## A search through crystals of space group P3m1 for a wanted elastic constant C44

This part of the report searches 11 crystals of space group P3m1 for one with an elastic constant C44 of 38 GPa, within 3 GPa, and the elastic constant C44 of each candidate is calculated in turn with PET-OMat-S in UPET 0.3.1. Earlier calculations provide the volume per atom of all the candidates, and these values are collected in the following table.

\begin{tabular}{lr}
\hline
candidate & volume per atom (Å³) \\
\hline
Co4NiRh & 11.6 \\
Mg2AsI & 27.3 \\
Si5Ge7 & 22.3 \\
Zr2NbMo3N6 & 11.0 \\
Al3Sb2P & 26.9 \\
Zn3Te2Se & 27.6 \\
InAuPdSb & 22.2 \\
ZnHgTeSe & 30.1 \\
Mg3Zn2CdSe6 & 26.3 \\
TiCoNiSi6 & 14.2 \\
Ag2RhIr & 15.8 \\
\hline
\end{tabular}

The choice of candidates was guided by earlier results for crystals of space group P3m1, which show that those with a larger volume per atom mostly have a lower elastic constant C44. The search begins with Mg2AsI, for which the calculation gives 5 GPa. Since the result is too low, I chose a crystal with a smaller volume per atom next, namely InAuPdSb (22.2 Å³), and it gives 28 GPa. Because the last result is too low, TiCoNiSi6 was taken next, as its volume per atom of 14.2 Å³ is smaller, and the calculation gives 87 GPa. This is too high, so the next candidate should have a larger volume per atom: Ag2RhIr, with a volume per atom of 15.8 Å³, which gives 36 GPa. As this falls within the allowed deviation from 38 GPa, this crystal is the one that was sought, and the search stopped here.